A crystal with a change in volume per atom of −0.872 % (tolerance 0.090 %) is sought among 9 platinum-doped crystals. Each candidate is calculated in turn, using PBE in VASP.

The table below lists the distance to the site's neighbours for each candidate, as obtained in earlier calculations.

| candidate | crystal structure | defect | mean distance to neighbours (Å) |
|---|---|---|---|
| Li2HfWO6 | R3 | Pt-doped, cell of 40 atoms | 2.176 |
| NiAg | R-3m | Pt-doped, cell of 32 atoms | 2.695 |
| AlRu | CsCl type | Pt-doped, cell of 32 atoms | 2.645 |
| Os | hcp | Pt-doped, cell of 36 atoms | 2.751 |
| ZnPd | P4/mmm | Pt-doped, cell of 32 atoms | 2.752 |
| HfNi2 | cubic Laves | Pt-doped, cell of 24 atoms | 2.534 |
| Ag | fcc | Pt-doped, cell of 27 atoms | 2.907 |
| FeAuPd6 | P4/mmm | Pt-doped, cell of 32 atoms | 2.805 |
| PdPb2 | I4/mcm | Pt-doped, cell of 24 atoms | 3.004 |

Previous results show that, for platinum-doped crystals, the distances to the site's neighbours and changes in volume per atom mostly move in opposite directions: a larger distance to the site's neighbours goes with a smaller change in volume per atom. The choice was made accordingly. For Pt-doped NiAg, taken first, the change in volume per atom is found to be −0.117 %. Since the result is too high, Pt-doped Ag follows, its distance to the site's neighbours being larger at 2.907 Å. It gives −0.819 %. This matches the target within the tolerance, and the search ends with this crystal.